The band gap of SrTiO3 (cubic perovskite) depends on the biaxial strain in the (001) plane. Using PBE in VASP, we search for the setting that brings it to 1.684 eV, within 0.006 eV. Calculations can be carried out only at the following settings: 0, +0.8, +1.6 and +2.4 %.

We begin at 0 % and obtain 1.804 eV.

An initial value above the target, obtained at the limit of the range, left settings on only one side to try. Next was +1.6 %: 1.722 eV.

A linear estimate from the last two runs places the target near +2.34 %. We therefore run at +2.4 %, the closest setting available, and obtain 1.686 eV.

With this value the target of 1.684 eV is met within the tolerance, and the search is finished.